**Looking through crystals that contain tungsten for the right maximum zone-centre phonon frequency without LO shift**

In this example we search 10 crystals that contain tungsten for one with a maximum zone-centre phonon frequency without LO shift of 202.02 cm⁻¹, within 20.00 cm⁻¹. Each candidate's maximum zone-centre phonon frequency without LO shift is calculated in turn with PBEsol in the unnamed code.

Before we begin, it helps to look at the volume per atom of each candidate, known from earlier calculations.

| candidate | structure | volume per atom (Å³) |
|---|---|---|
| W2Mo | P-3m1 | 15.6 |
| Ca2ZnWO6 | I4/m | 11.6 |
| LuWO4 | Cmmm | 12.4 |
| VW3 | Cmmm | 15.0 |
| VWSi2Ge2 | P4/mmm | 13.7 |
| TaW2 | Fmmm | 16.2 |
| Ti2NbWSi4 | Pmm2 | 14.9 |
| AgW3 | Cu3Au type | 15.6 |
| W2Mo | I4/mmm | 15.6 |
| TaWCN | P-6m2 | 10.5 |

Earlier results for crystals that contain tungsten show that those with a larger volume per atom mostly have a lower maximum zone-centre phonon frequency without LO shift. We use this to guide our choice.

The search starts with Ca2ZnWO6, for which we obtain 843.26 cm⁻¹. Too high. Following the rule of thumb, we move to a larger volume per atom and try TaW2 (16.2 Å³), which gives 194.16 cm⁻¹. This is close enough, so this crystal is our answer after two runs.